At which biaxial strain in the (001) plane does ZnAg2SiS4 (I-4) attain a volume per atom of 19.779 Å³, to within 0.030 Å³? This was determined from PBEsol calculations performed with VASP. Calculations are available only at the following settings: -4.5, -3, -1.5 and 0 %.

The search started at 0 % with a result of 20.158 Å³. Because stretching a crystal usually gives it more volume, a value that is too high indicates on which side the target lies. The next run was therefore made at −3 % and yielded 19.797 Å³. The result is within the tolerance, so no further runs were required.